### Finding a crystal with a chosen minimum direct gap among crystals that contain lead

The question: which of 11 crystals that contain lead has a minimum direct gap of 3.2 eV, within 0.1 eV? The minimum direct gap is calculated with r2SCAN in the unnamed code, one candidate at a time. The following table lists the mean nearest-neighbour distance of the candidates. All values come from earlier calculations.

| candidate | structure | mean nearest-neighbour distance (Å) |
|---|---|---|
| TaAlPb2O6 | Fm-3m | 2.11 |
| Pb3Se2S | C2/m | 3.03 |
| SrSn2PbO6 | Pmm2 | 2.15 |
| Pb2SeS | R-3m | 3.03 |
| NbInPb2O6 | Amm2 | 2.03 |
| Ti2SnPb3O9 | P4/mmm | 2.13 |
| CaTi2PbO6 | P4/mmm | 2.09 |
| Si4Ge5Pb | I-4m2 | 2.44 |
| Pb6SeS5 | P-6m2 | 2.92 |
| NbGaPb2O6 | Amm2 | 2.03 |
| CaTi2PbO6 | Pmm2 | 1.96 |

We know something from earlier results. In crystals that contain lead, the minimum direct gap is mostly smaller when the mean nearest-neighbour distance is larger. The search uses this. The first candidate is Ti2SnPb3O9. Its minimum direct gap comes out as 2.1 eV. The last result is too low. So the next candidate has a smaller mean nearest-neighbour distance: CaTi2PbO6 (Pmm2), at 1.96 Å. It gives 3.2 eV. That crystal meets the target of 3.2 eV. The search ends after two runs.